We now ask at which biaxial strain in the (0001) plane the minimum direct gap of LaYAl2O6 (R32) reaches 7.322 eV, to within 0.010 eV, and we answer this with calculations using PBE0@PBE in GPAW. The crystal structures used here had been relaxed beforehand with PBEsol. The calculations, however, can be carried out only at -2.4, -1.6, -0.8 and 0 %, so any answer has to come from among these settings.

The first run, at 0 %, gives 7.447 eV. The first run was made at one end of the range of settings, and its value came out too high. Only settings on one side of it are left to try, so we turn next to -1.6 %, which gives 7.317 eV. This meets the target of 7.322 eV within the tolerance, which brings the search to an end.